For GaIn3Se3S (P3m1) we set out to find the biaxial strain in the (0001) plane at which its strain normal to the plane reaches 0.73 %, within 0.10 %, by calculation with rVV10 in the unnamed code. Only the settings -2, -1, +1 and +2 % were available for runs, and no values between them have been computed.

At -2 %, the first calculation returned 1.32 %. The value obtained so far was too high, and since a crystal that is stretched in a plane usually gets thinner across it, the search moved to +1 %, which gave -0.75 %. The last two runs, joined by a straight line, point to about -1.1 %. At -1 %, the nearest setting we could use, the calculation gave 0.68 %. Since this is within the tolerance, the search was complete.